Setting the pressure to reach a chosen lattice parameter a in HfSiO4 (I4_1md)

For HfSiO4 (I4_1md), we search for the pressure that brings the lattice parameter a to 6.34 Å. A result within 0.01 Å counts as a match. The method is PET-OMAD-S+D3(BJ), and the program is UPET. The runs are limited to 0, 5, 10, 15 and 20 GPa.

At 10 GPa, the first run gives 6.24 Å. It is known that pressure usually shortens the lattice parameters. The current value is too low, so the next setting was 5 GPa. This run gave 6.28 Å.

We draw a straight line through the last two results. It meets the target at about -2.5 GPa. So we run at 0 GPa, the closest available setting, and get 6.34 Å. This is within the tolerance of the target, so the search ends.